This section locates the biaxial strain in the (110) plane at which the calculated density of BAs (zinc blende) equals 5.32 g/cm³, within 0.01 g/cm³. All runs use PBEsol in GPAW. The accessible settings are restricted to -1, 0, +1 and +2 %.

The search begins at +1 %, with a result of 5.14 g/cm³. The value obtained so far is too low. It is known that stretching a crystal usually lowers its density, so the search moves to 0 % and obtains 5.23 g/cm³.

Linear estimation from the two latest runs gives about −1.0 %. The nearest available setting is −1 %, which returns 5.32 g/cm³. The result is close enough to the target of 5.32 g/cm³, so no further runs are needed.